### A search among crystals of space group P4mm for a chosen volume per atom

Among 12 crystals of space group P4mm, I wanted to find one with a volume per atom of 21.77 Å³, allowing 0.50 Å³. Rather than calculating all of them, I computed the volume per atom with PBEsol in SIESTA for one candidate after another. The table below gives the mean atomic mass of every candidate, which was known before the search began.

| candidate | mean atomic mass (u) |
|---|---|
| Ba2TiSnO6 | 53.7 |
| MnAlCdCu | 64.5 |
| CaMn2AlBi4 | 126.6 |
| YSc4GaN6 | 35.2 |
| Hf2Sn2PI | 125.4 |
| Fe2Co3Ni3 | 58.1 |
| Fe2Co3Pd3 | 76.0 |
| Fe2Co3Pt3 | 109.2 |
| CsTlICl | 124.9 |
| Mn2AlInCd2Cu2 | 75.4 |
| Re2MoSeO12 | 46.2 |
| NaInO2 | 42.5 |

In earlier results for crystals of space group P4mm, the mean atomic mass and the volume per atom have mostly risen together, a higher mean atomic mass going with a larger volume per atom. I follow this trend in picking the next candidate.

1. I began with Ba2TiSnO6, for which the volume per atom comes out as 13.58 Å³.
2. As the value is too low, I went on to Fe2Co3Pd3, whose mean atomic mass of 76.0 u is higher. The calculation gives 12.33 Å³.
3. The result for Fe2Co3Pd3 does not follow the rule of thumb and lies further from the target. The mean atomic mass is therefore not the only factor, and I continue. Since the value falls short of the target, the next candidate should have a higher mean atomic mass. I chose Fe2Co3Pt3 (109.2 u) and obtained 12.55 Å³.
4. Since the value falls short of the target, the next candidate should have a higher mean atomic mass. I chose Hf2Sn2PI (125.4 u) and obtained 22.07 Å³.

This is the crystal I was looking for, so the search ends here, after four runs.